This record covers a search among 10 crystals that contain vanadium for a formation energy of −1.12 eV/atom within 0.04 eV/atom. The formation energy of each candidate was calculated individually, using PBEsol in VASP 6.6.1.

Values of volume per atom for all candidates, taken from previous calculations, were as follows.

| candidate | volume per atom (Å³) |
|---|---|
| VMo3N4 (P-3m1) | 9.5 |
| HfVN2 (P-6m2) | 9.9 |
| TiTa2VSi4 (P2/m) | 15.8 |
| V10Si3Sn3 (P-62m) | 14.7 |
| VWN2 (Pmm2) | 9.3 |
| ScVGa2 (Pmmm) | 15.5 |
| Ti5VC6 (C2/m) | 9.7 |
| LiVS2 (C2/m) | 14.5 |
| Zr2V3Fe (R-3m) | 15.3 |
| V2WN3 (P-62c) | 9.0 |

For crystals that contain vanadium, earlier results indicated that the formation energy was mostly higher where the volume per atom was larger. The search made use of this. The search started with Zr2V3Fe, which gave −0.15 eV/atom. With the result too high, the search moved to a smaller volume per atom: V2WN3 (9.0 Å³), which gave −1.13 eV/atom. The calculation for V2WN3 gave −1.13 eV/atom, which met the target of −1.12 eV/atom. In total, two runs were needed.